**Thickness of a hydrogen-capped film with (100) faces as a control on the electron affinity of SiGe (Pmma)**

We want the electron affinity of SiGe (Pmma) at 3.5 eV, within 0.1 eV. Calculations with PBE in VASP tell us which thickness of a hydrogen-capped film with (100) faces achieves this. We restrict the search to 4, 7.9, 11.9 and 15.8 Å, since these are the only settings at which a run is possible.

A first calculation at 4 Å gives 2.9 eV.

Our first choice is the setting at one end of the range, and the result is too low. Only one side is left to search. We continue with 11.9 Å, which gives 3.5 eV.

This is within the tolerance, so the search stops here.